We look among 12 crystals that contain sulfur for one with a maximum zone-centre phonon frequency without LO shift of 279 cm⁻¹, within 10 cm⁻¹. Each candidate is calculated separately with MACE-MPA-0 in MACE. The table lists the mean atomic mass of the candidates, which is known in advance.

| candidate | mean atomic mass (u) |
|---|---|
| HfTiS2O2 (Cmmm) | 53.75 |
| CdS (wurtzite) | 72.23 |
| Pb6SeS5 (P-3m1) | 123.54 |
| Zn3Pb3SeS5 (P3m1) | 88.08 |
| HfMoS3 (P2_1/m) | 74.12 |
| Na5CoSO2 (P4/mmm) | 26.44 |
| KVCu3S4 (P-43m) | 45.44 |
| Na2Li2SO (R-3m) | 17.99 |
| Fe2SbAsS2 (Pc) | 62.08 |
| NaPt2S3 (R-3m) | 84.89 |
| MgSnS2 (P4/mmm) | 51.78 |
| Cd4SeS3 (Pmm2) | 78.10 |

Among crystals that contain sulfur, a higher mean atomic mass has so far mostly gone with a lower maximum zone-centre phonon frequency without LO shift. This guides the choice of the next candidate.

The first calculation, for HfMoS3, gives 421 cm⁻¹. That is too high, so the next candidate has a higher mean atomic mass: Zn3Pb3SeS5, with 88.08 u. It gives 276 cm⁻¹. That makes it the crystal we set out to find.